# Finding a crystal with a set minimum direct gap among crystals that contain indium

Which of 11 crystals that contain indium reaches a minimum direct gap of 3.01 eV? A deviation of up to 0.09 eV is accepted. The candidates are calculated one after the other, using MS2 in GPAW. The crystal structures had been relaxed with PBEsol before these calculations. Known mean atomic masses of the candidates:

| candidate | structure | mean atomic mass (u) |
|---|---|---|
| ScInN2 | R-3m | 47 |
| InAlN2 | Cm | 42 |
| Ga3InB2P6 | P-4m2 | 44 |
| ScInCu2O4 | C2/m | 44 |
| GaIn3As2P2 | Cm | 78 |
| ScInN2 | Pm | 47 |
| GaInN2 | P-4m2 | 53 |
| In3AsP2 | P3m1 | 80 |
| AlGa2InO6 | R3 | 38 |
| GaInP2 | P3m1 | 62 |
| InSe | Pnnm | 97 |

Among crystals that contain indium, a higher mean atomic mass mostly goes with a smaller minimum direct gap. Earlier results show this. The search uses it as a guide.

In3AsP2 is calculated first. It gives 0.59 eV. The result falls short. The search moves to a lower mean atomic mass. The candidate is AlGa2InO6, at 38 u. The result is 2.98 eV. This crystal matches the target of 3.01 eV. The search is complete after two runs.